This memo sets out a search for the biaxial strain in the (001) plane giving Sc5AlN6 (C2/m) a volume per atom of 10.945 Å³ within 0.020 Å³, using PET-OMAD-S calculations in UPET 0.3.1. Only the settings -0.8, 0, +0.8 and +1.6 % are available for calculation.

A first calculation at 0 % yields 10.691 Å³. With the current result too low, the search moves to +0.8 %, because stretching a crystal usually gives it more volume. The new value is 10.811 Å³. The last two runs, joined by a straight line, point to about +1.69 %. The run at +1.6 %, the nearest available, gives 10.935 Å³. That lies within tolerance, and no further runs are needed.